For Si (diamond), the strain along [111] under uniaxial stress is varied until the uniaxial stress is 1.8 GPa within 0.4 GPa. Each run is a PBE calculation in ABINIT. We can run at -2, -1, +1 and +2 %, nothing in between.

Starting at +2 %: 3.4 GPa. Current result too high, and more stretching needs more tensile stress, so the search moves to +1 %. Result: 1.7 GPa. The search ends with this run, as the result lies within the tolerance.